**Finding a target effective hole mass among crystals of space group Amm2**

We calculate the effective hole mass of 12 crystals of space group Amm2 one after another, with PBEsol in VASP, until one lands within 0.06 mₑ of 1.37 mₑ.

The band gap of each candidate is known from earlier calculations and appears below.

| candidate | band gap (eV) |
|---|---|
| Mg2Cd2SeS3 | 1.600 |
| KScZr2O6 | 3.413 |
| Zn3CdTe4 | 0.903 |
| CsNbO3 | 3.614 |
| SrZr3Pb2O9 | 3.127 |
| Ca2TiSnO6 | 2.644 |
| KLaHf2O6 | 3.485 |
| Y3BiSeSO4 | 1.972 |
| TaVP2O10 | 1.853 |
| ScInN2 | 0.734 |
| Ge2Pb4TeSe4S | 0.493 |
| Ca2ZrGeO6 | 2.870 |

Earlier results for crystals of space group Amm2 show a trend: the band gaps and effective hole masses mostly rise together. This trend steers the choice of the next candidate.

We start with KScZr2O6. Its effective hole mass comes out as 1.79 mₑ. The result exceeds the target. We move to a smaller band gap and pick Ca2ZrGeO6 (2.870 eV), which gives 1.66 mₑ. From a straight line through the last two points, the target falls at a band gap of about 1.659 eV. We take Mg2Cd2SeS3 (1.600 eV), the nearest one left, and get 0.44 mₑ. The last two results, joined by a straight line, call for a band gap near 2.568 eV. Among the candidates left, Ca2TiSnO6 at 2.644 eV comes nearest and gives 1.48 mₑ. That is too high, so the next candidate has a smaller band gap: Y3BiSeSO4, at 1.972 eV. It gives 1.36 mₑ. That is within the tolerance, so this crystal is the one sought. The search stops here.